## Biaxial strain in the (10-10) plane needed for a given in-plane stress in CdSe (wurtzite)

This search looks for the biaxial strain in the (10-10) plane at which the in-plane stress of CdSe (wurtzite) comes to -1.20 GPa, to within 0.10 GPa. TPSS calculations, run in VASP 6.6.1. Runs are possible only at -2, -1, +1 and +2 %.

The first calculation, at +1 %, returns 0.63 GPa. Current result: too high. Because more stretching needs more tensile stress, -1 % is the setting to try next. The run gives -0.63 GPa. Straight-line estimate: -1.9 %. Next run at -2 %, the nearest available, returns -1.25 GPa. Close enough to the target of -1.20 GPa. Search finished.